### Search over pressure for a target minimum direct gap in H3C5 (P2_1/c)

The question for this part of the work was at what pressure the minimum direct gap of H3C5 (P2_1/c) comes to 2.046 eV, within 0.020 eV. We answered it with rVV10 calculations in VASP. The calculations could only be carried out at 0, 2, 4 and 6 GPa, so the answer has to be read from these settings.

The search opened with a run at 0 GPa, which gave 2.365 eV. After the first run, made at an extreme of the range, came out too high, the direction of the search was fixed, and the following run at 2 GPa produced 2.256 eV. A straight line through the last two runs reaches the target at about 5.9 GPa. The nearest available setting is 6 GPa, and the run there gave 2.035 eV. Since this is within the tolerance, the search was complete.